We search 8 crystals of space group Cmmm for a volume per atom of 15.02 Å³, allowing a deviation of 0.40 Å³. The calculations, one candidate at a time, use PBE in the unnamed code.

The following table shows the known mean atomic mass of all candidates.

| candidate | mean atomic mass (u) |
|---|---|
| InCuF4 | 42.39 |
| Ge2Sn3O10 | 44.09 |
| LaCdNiSi | 84.52 |
| LaZnNiSi | 72.77 |
| Ba4Zr5SnO15 | 54.57 |
| FeNiH4 | 19.76 |
| TiSi2SnO8 | 29.23 |
| Cr2SO9 | 23.34 |

For crystals of space group Cmmm, earlier results suggest that a higher mean atomic mass mostly goes with a larger volume per atom. This trend helps us decide which candidate to try next.

The first candidate is TiSi2SnO8, and the calculation gives 9.77 Å³.

That falls short of the target, so we move to Ba4Zr5SnO15, which has a higher mean atomic mass of 54.57 u. The calculation gives 14.99 Å³.

That makes this crystal the one sought, and no further candidates need to be checked.